We have 13 crystals that contain selenium and want one with a longitudinal speed of sound of 4.390 km/s, give or take 0.060 km/s. The longitudinal speed of sound is obtained from PET-OMat-S calculations in UPET, for one candidate after another. We already have the mean atomic mass for all candidates. These values are listed here.

| candidate | structure | mean atomic mass (u) |
|---|---|---|
| ZrWSn2Se8 | C2/m | 95.4 |
| InTlCu2Se4 | I-4 | 95.3 |
| V2SeS | P-6m2 | 53.2 |
| ZnCdSe2 | Pmc2_1 | 83.9 |
| Cd3TeSeS | P3m1 | 96.0 |
| Zn3Te2Se | C222 | 88.4 |
| TiZnCu2Se2S2 | Aem2 | 57.8 |
| Cd5Te2Se2S | Cm | 100.7 |
| Hg4SeS3 | Pmm2 | 122.2 |
| InTlCu2Se2S2 | C2 | 83.5 |
| Ge8Se5S3 | C2/m | 67.0 |
| CdPbTeSe | R3m | 131.5 |
| Ba4Se3S | Pm-3m | 102.3 |

We choose with a rule drawn from earlier results for crystals that contain selenium: a higher mean atomic mass mostly means a lower longitudinal speed of sound.

1. For the first candidate, InTlCu2Se4, the calculation gives 3.510 km/s.
2. Too low. The next candidate, Ge8Se5S3, has a lower mean atomic mass (67.0 u) and gives 4.442 km/s.

The search is therefore over: this crystal meets the requirement.